## Tuning the minimum direct gap of Cu3TeS3Cl (R3m) by biaxial strain in the (0001) plane

I wanted to find the biaxial strain in the (0001) plane at which Cu3TeS3Cl (R3m) had a minimum direct gap of 0.910 eV, to within 0.002 eV, and ran PBE+D3(BJ) calculations in CP2K to find it. The structures were not relaxed in these runs, as that had already been done with PBE. The set of settings open to calculation was -1.6, -0.8, 0, +0.8 and +1.6 %, and nothing else.

Starting at 0 %, I got 0.906 eV. This was too low. With only one result I could not tell which way to move, so the second run was at -1.6 %, giving 0.921 eV.

Drawing a straight line through the last two results put the target at roughly -0.43 %, so I ran the closest available setting, -0.8 %. It gave 0.911 eV. That matched the target of 0.910 eV within the tolerance, so I stopped.